Screening crystals that contain gallium for a target band gap

We sought, among 9 crystals that contain gallium, a crystal with a band gap of 0.905 eV to within 0.050 eV. Candidates were calculated one after another with PBEsol using VASP.

For each candidate, the formation energy is already available from earlier calculations and is given in the table below.

| candidate | structure | formation energy (eV/atom) |
|---|---|---|
| ScTaGa2 | Pmmm | -0.37 |
| Ga5As3N2 | C2 | -0.28 |
| Ga6Sb2AsP3 | P1 | -0.26 |
| AlGaIn4As3P3 | Cm | -0.25 |
| AgGaS2 | R-3m | -0.40 |
| Li3AlGa2S6 | C2/m | -1.04 |
| GaSbSe3 | Cc | -0.35 |
| MgGa2In2CdO8 | Cm | -1.84 |
| AlGa3Ag4S8 | C2 | -0.58 |

Earlier results establish a tendency within crystals that contain gallium: those with a higher formation energy mostly have a smaller band gap. The candidates were chosen with this in mind. We began with ScTaGa2, for which the band gap is 0.000 eV. As the result falls short of the target, we turned to a crystal with a lower formation energy, namely Li3AlGa2S6 (-1.04 eV/atom), which yields 1.434 eV. As the result exceeds the target, we turned to a crystal with a higher formation energy, namely AgGaS2 (-0.40 eV/atom), which yields 0.764 eV. Linear estimation from the two most recent results points to a formation energy of about -0.53 eV/atom. Among the remaining crystals, AlGa3Ag4S8, with -0.58 eV/atom, is closest and gave 1.150 eV. The search concluded without a match. On the basis of the results obtained and the rule that guided the selection, the desired crystal should have a formation energy between -0.58 eV/atom and -0.40 eV/atom, but none of the untried candidates falls within this interval. The closest result was that of AgGaS2, at 0.764 eV.